For Ti (hcp), the question is which pressure gives a change in volume per atom of -8.288 % within 0.300 %. Each run is an r2SCAN calculation in the unnamed code. The answer is limited to the computed settings, which are 3, 6, 9 and 12 GPa.

A first calculation at 6 GPa yields -4.608 %. The value lies above the target, and a probe at 12 GPa follows to find the direction. It returns -8.437 %. This is within the tolerance of the target, and the search ends after two runs. The runs, interpolated, place exactly -8.288 % near 11.77 GPa.